# Matching a set band gap: survey of crystals that contain magnesium

The task is to find which of 10 crystals that contain magnesium has a band gap of 1.930 eV, to within 0.100 eV. The band gap is calculated for one candidate at a time with LDA in GPAW 26.7.0. All structures were first relaxed at the r2SCAN level.

The mean atomic mass of each candidate is already known and is listed below.

| candidate | mean atomic mass (u) |
|---|---|
| Mg4Hg2Te4SeS (C2) | 93 |
| Mg2Co3Pd3C2 (P-4m2) | 57 |
| MgCd2SeS2 (Imm2) | 65 |
| MgZnSi2As4 (I-4) | 56 |
| MgO (wurtzite) | 20 |
| Mg2TiSiO6 (Cm) | 22 |
| Mg2ZnHgTe3S (Cm) | 91 |
| MgPbS2 (Pmmn) | 74 |
| Sr2MgTeO6 (Fm-3m) | 42 |
| Mg3ZnSe2S2 (P3m1) | 45 |

Earlier results for crystals that contain magnesium show that those with a higher mean atomic mass mostly have a smaller band gap. This guides the choice of candidates.

1. We began with MgZnSi2As4, which gives 1.003 eV.
2. Next comes Sr2MgTeO6, chosen for its lower mean atomic mass of 42 u because the last result was too low, and it yields 2.503 eV.
3. The last two results, joined by a straight line, point to a mean atomic mass of about 47 u. Mg3ZnSe2S2, with 45 u, is the closest remaining candidate and gives 1.867 eV.

This crystal fits the target, and the search stops here.